Finding the strain along [100] under uniaxial stress that gives WMoO6 (P4/n) the wanted minimum direct gap

We're searching for the strain along [100] under uniaxial stress that gives WMoO6 (P4/n) a minimum direct gap of 0.508 eV, plus or minus 0.020 eV, by running AM05 in ABINIT at several settings. Before these calculations, the crystal structures had already been relaxed with PBE. We can only run the calculation at a fixed set of settings, namely -2.25, -1.5, -0.75 and 0 %.

The first run, at -2.25 %, gives 0.832 eV.

So the opening run was at the edge of the range, and it gave too high a value. There is no room to go further out, which means every remaining candidate is on one side. We take -0.75 % next and get 0.613 eV.

A linear estimate from the last two points puts the target near -0.03 %. So we go to 0 %, the closest available setting, and get 0.507 eV.

So the result falls within the tolerance, and the search is finished after three runs.